Target: a uniaxial stress of 3.14 GPa for CaO (rock salt), within 0.30 GPa. Parameter: strain along [111] under uniaxial stress. Method: PBEsol in VASP. Permitted settings for the runs: -1.6, -0.8, +0.8 and +1.6 %.

The first run, at -1.6 %, gives -2.95 GPa. Given that the present value is too low and that more stretching needs more tensile stress, the appropriate next setting is +0.8 %. It gives 1.52 GPa. A straight line through the last two points meets the target at about +1.67 %, so the next run is at +1.6 %, the nearest available setting. It gives 3.07 GPa. The result is within the tolerance, so no further runs are needed. Total: three runs.